## Target density for ZnHgS2 (P3m1) and the biaxial strain in the (11-20) plane that yields it

Search for ZnHgS2 (P3m1): at what biaxial strain in the (11-20) plane is the density equal to 5.988 g/cm³, within 0.008 g/cm³? Each run is a Stillinger-Weber calculation in LAMMPS 22 Jul 2025. Runs are available only at 0, +1, +2 and +3 %.

The search starts at 0 %. The result is 6.137 g/cm³. The value is too high, and stretching a crystal usually lowers its density. So +1 % comes next. It gives 6.076 g/cm³. The last two runs, joined by a straight line, point to about +2.4 %. The closest available setting is +2 %, which gives 6.019 g/cm³. A linear estimate from the last two runs puts the target at about +2.5 %. The next run is at +3 %, the nearest setting. Result: 5.984 g/cm³. That is close enough to 5.988 g/cm³. Search done after four runs.